Screening of crystals that contain scandium for volume per atom

Among 11 crystals that contain scandium, a crystal is sought whose volume per atom equals 20.51 Å³, within 0.70 Å³. Each candidate is calculated in turn with vdW-DF-cx in SIESTA. For all candidates, the mean atomic mass is known already, as listed here.

| candidate | mean atomic mass (u) |
|---|---|
| Sc4GeTe7 (P-3m1) | 95.5 |
| Sc2GaInO6 (R3) | 37.0 |
| Sc2GaInS6 (R3) | 46.7 |
| ScAlGaInO6 (R3) | 35.2 |
| Sc2Al3InN6 (Cm) | 30.8 |
| Sc3CdC (Pm-3m) | 51.9 |
| Sc2I3Br3 (R3) | 88.8 |
| Sc2Al (P6_3/mmc) | 39.0 |
| ScN (P6_3/mmc) | 29.5 |
| MgSc3C (Pm-3m) | 34.2 |
| Sc2AlGaO6 (Cm) | 28.3 |

Earlier results for crystals that contain scandium show that those with a higher mean atomic mass mostly have a larger volume per atom, and this guides the choice.

Calculation begins with MgSc3C, which gives 19.26 Å³. Too low a result leads to Sc2Al, a candidate with a higher mean atomic mass (39.0 u). The calculation gives 20.95 Å³. The result matches the target of 20.51 Å³ within the tolerance, so this is the crystal that was looked for.